## Al2SbP (P4/mmm): lattice parameter a against pressure

Question: at which pressure does the lattice parameter a of Al2SbP (P4/mmm) reach 3.81 Å, within 0.01 Å? Calculations with PBEsol in VASP 6.6.1 answer it. Settings are limited to 0, 1.5, 3 and 6 GPa.

A first run at 0 GPa yields 3.84 Å. The current result is too high. This points to 1.5 GPa, because pressure usually shortens the lattice parameters, and the run at 1.5 GPa gives 3.81 Å. This meets the target of 3.81 Å within tolerance, and no further runs are needed.